The question was which of 12 crystals of space group P4/mmm that contain oxygen had a longitudinal speed of sound of 7.210 km/s, within 0.070 km/s. We calculated the longitudinal speed of sound one candidate at a time, with PBE in VASP. The table below gave the mean nearest-neighbour distance for every candidate, taken from earlier calculations.

```
candidate	mean nearest-neighbour distance (Å)
SrCaSn2O6	2.207
Sr2ScNbO6	2.148
LiLaTi2O6	2.091
Li6BrClO2	2.120
Ba2ScTaO6	2.190
Sr3Zr2SnO9	2.239
Na2TaNbO6	2.149
TiAl2PbO6	1.987
WSnO4	2.158
CaTiTeO2	2.344
SrZrAl2O6	1.997
MgZnO2	2.145
```

Earlier results for crystals of space group P4/mmm that contain oxygen showed that those with a larger mean nearest-neighbour distance mostly had a lower longitudinal speed of sound. We used that to guide the choice. Our first calculation was for SrCaSn2O6 and gave a longitudinal speed of sound of 6.758 km/s. It was too low, so we went for a crystal with a smaller mean nearest-neighbour distance. That was Sr2ScNbO6, at 2.148 Å, and it came out at 7.237 km/s. So this crystal was the one, and the search ended.